This example searches among 9 crystals of space group P-1. The goal is a formation energy of −2.564 eV/atom, within 0.020 eV/atom. Each run calculates one candidate with MACE-MPA-0 in MACE 0.3.16. The table lists the mean nearest-neighbour distance for each candidate. These values come from earlier calculations.

| candidate | mean nearest-neighbour distance (Å) |
|---|---|
| Li4SnO4 | 1.978 |
| Na4SnO4 | 2.154 |
| TiGeSn2O8 | 1.957 |
| Li4SiO4 | 1.808 |
| SrCaMg2O8 | 1.752 |
| LuGaAg2O4 | 2.073 |
| Li4GeO4 | 1.873 |
| Ba3Sn2B6O16 | 1.627 |
| Sr5Sb3O12 | 2.141 |

To choose, we look at earlier results for crystals of space group P-1. There, a higher formation energy mostly goes with a larger mean nearest-neighbour distance.

For Li4SnO4, the first candidate, we get −1.940 eV/atom. This is too high. So we pick a crystal with a smaller mean nearest-neighbour distance: Ba3Sn2B6O16, with 1.627 Å. It gives −2.569 eV/atom. This crystal meets the target of −2.564 eV/atom. We stop after two runs.